Which of 15 crystals of space group I4/mmm has an elastic constant C44 of 33 GPa, within 5 GPa? Candidates are run in turn with PBE in GPAW.

The candidates and their volumes per atom, as obtained in earlier calculations, are listed here.

<table>
<tr><th>candidate</th><th>volume per atom (Å³)</th></tr>
<tr><td>Sc2InN3</td><td>12.0</td></tr>
<tr><td>Nb2Mo</td><td>17.2</td></tr>
<tr><td>NbRe2</td><td>15.9</td></tr>
<tr><td>NbMo2</td><td>16.5</td></tr>
<tr><td>Ga</td><td>18.8</td></tr>
<tr><td>LiAl3</td><td>16.5</td></tr>
<tr><td>Ca</td><td>42.1</td></tr>
<tr><td>Ga3SbS4</td><td>20.3</td></tr>
<tr><td>In</td><td>27.1</td></tr>
<tr><td>BaO2</td><td>17.2</td></tr>
<tr><td>VAl3</td><td>14.8</td></tr>
<tr><td>TaAl3</td><td>16.0</td></tr>
<tr><td>Sr4As2O</td><td>28.0</td></tr>
<tr><td>Li2PdH4</td><td>9.5</td></tr>
<tr><td>CsRb3I2Br2</td><td>50.5</td></tr>
</table>

Guiding rule, from earlier results for crystals of space group I4/mmm: the volume per atom and the elastic constant C44 mostly move in opposite directions, so a larger volume per atom points to a lower elastic constant C44.

Starting with TaAl3, the calculated elastic constant C44 is 103 GPa. The result is too high. Sr4As2O, with a larger volume per atom (28.0 Å³), follows and gives 29 GPa. That matches the target of 33 GPa, so this crystal is the one sought. The search is complete after two runs.